**Target mean nearest-neighbour distance for MoSi2 (I4/mmm): search over pressure**

Calculations with PBEsol in VASP 6.6.1 are used to determine the pressure at which the mean nearest-neighbour distance of MoSi2 (I4/mmm) equals 2.550 Å, within 0.002 Å. Runs can be performed at 0, 5, 10 and 15 GPa, and at no other setting.

At 0 GPa, the first run yields 2.587 Å.

It is known that pressure usually brings the atoms closer together. As the value was too high, the search moved to 5 GPa, and the result was 2.574 Å.

Linear estimation from the last two runs places the target near 14.2 GPa. The closest available setting, 15 GPa, gives 2.551 Å.

The deviation from the target is within the tolerance. The search therefore ends.

Table of all runs, listed in the order in which they were carried out:

| pressure (GPa) | mean nearest-neighbour distance (Å) |
|---|---|
| 0 | 2.587 |
| 5 | 2.574 |
| 15 | 2.551 |